Which of 17 crystals that contain magnesium has a band gap of 5.1 eV, within 0.2 eV? Candidates are calculated one by one with PBE+U in VASP. Geometries were taken from PBE relaxations done before these calculations. The mean atomic mass is already known for every candidate:

| candidate | structure | mean atomic mass (u) |
|---|---|---|
| MgCO3 | R-3c | 17 |
| LaMg2 | I4_1/amd | 63 |
| MgCoO2 | Pmn2_1 | 29 |
| MgH4BrClO2 | Cm | 20 |
| MgZnO2 | Pmn2_1 | 30 |
| Mg2Cd3S5 | R3m | 55 |
| La2MgTiO6 | R-3 | 45 |
| MgZnO2 | Cmmm | 30 |
| MgTiO3 | I4/mcm | 24 |
| Mg3Zn2O5 | R-3m | 28 |
| MgZnSeS | P3m1 | 50 |
| La2MgCrO6 | R-3 | 45 |
| MgTi2ZnO6 | R3 | 28 |
| MgCuO2 | Pmn2_1 | 30 |
| MgMnSe2 | P-4m2 | 59 |
| La2MgMoO6 | R-3 | 49 |
| Mg2As2O7 | C2/m | 28 |

For crystals that contain magnesium, a higher mean atomic mass has mostly come with a smaller band gap in earlier results, and the choice uses this. The first candidate is MgCoO2. Its band gap comes out as 1.6 eV. Below target, so MgCO3 is chosen for its lower mean atomic mass of 17 u. It yields 5.0 eV. This is the crystal that was looked for.